The task is to find, among 15 crystals that contain sodium, one whose band gap is 6.1 eV within 0.2 eV. The band gap comes from WC calculations in FLEUR, run for one candidate at a time. Before these calculations, the structures had been relaxed with PBE.

The mean atomic mass is already known for every candidate and is listed below.

```
candidate              mean atomic mass (u)
Cs2NaBiF6 (Fm-3m)                      61.2
Cs2NaYF6 (Fm-3m)                       49.2
NaScF4 (R-3m)                          24.0
NaBiO3 (R-3)                           56.0
NaGaCuS3 (Imm2)                        42.1
NaLiSe (half-Heusler)                  36.3
Na5ICl4 (P4/mmm)                       38.4
NaLiHg2Te2 (P-3m1)                    114.4
K2NaCl3 (I4/mmm)                       34.6
NaLiIr2O4 (P2/m)                       59.8
Na2CuBr2Cl (P3m1)                      50.8
KNaPbN2 (P-4m2)                        59.5
Na3Ag2Cl5 (C2/m)                       46.2
Na4Tl3Hg (P-4m2)                      113.2
NaHgSb (P6_3/mmc)                     115.1
```

For crystals that contain sodium, earlier results link a higher mean atomic mass to a smaller band gap in most cases. This is used to pick the next candidate. Starting with Cs2NaBiF6, the calculated band gap is 5.0 eV. Too low. The next candidate is Na3Ag2Cl5, whose mean atomic mass is lower at 46.2 u, and it gives 2.3 eV. Na3Ag2Cl5 broke the rule of thumb and moved the result away from the target, so more than the mean atomic mass is involved. The search continues. Since the value falls short, a candidate with a lower mean atomic mass comes next. That is NaScF4 (24.0 u), which gives 6.1 eV. With this result inside the tolerance, the search is complete after three runs.